Matching a target electron affinity within films with (11-20) faces that contain nitrogen

Which of 11 films with (11-20) faces that contain nitrogen reaches an electron affinity of 3.998 eV? A deviation of up to 0.040 eV is accepted. The candidates are calculated one after the other, using PBE in GPAW. Each crystal structure was first relaxed with PBEsol. The present values were calculated afterwards. Earlier calculations give the band gap for every candidate. The table lists them.

```
candidate            crystal structure                    film  band gap (eV)
ZnGeN2(11-20)                      R3m                   9.6 Å            0.3
Al2PN(11-20)                      P3m1                   5.2 Å            1.4
GaIn2N3(11-20)                    P3m1                   6.8 Å            0.8
Al3InN4(11-20)                    P3m1                   8.0 Å            1.4
GaInN2(11-20)                        –  8 Å, In at the surface            0.8
Ga2In2AsP2N(11-20)                   –   8 Å, N at the surface            1.0
GaInSbN(11-20)                    P3m1                   7.7 Å            0.2
GaBSbN(11-20)                     P3m1                   3.4 Å            1.5
Cd3Ge5Pb2N10(11-20)                  –  8 Å, Pb at the surface            0.5
MgTiIn2N4(11-20)                 P-6m2                   8.8 Å            0.4
Ga5In3Sb2N10(11-20)                  –  8 Å, Sb at the surface            1.4
```

For films with (11-20) faces that contain nitrogen, earlier results link the band gap to the electron affinity. A larger band gap mostly means a smaller electron affinity. Candidates are chosen accordingly.

The first calculation is for GaInSbN(11-20). The result is 4.190 eV.

The value lies above the target. So the next candidate should have a larger band gap. MgTiIn2N4(11-20) is chosen, at 0.4 eV. Its result is 3.993 eV.

This crystal is the one sought. The search ends after two runs.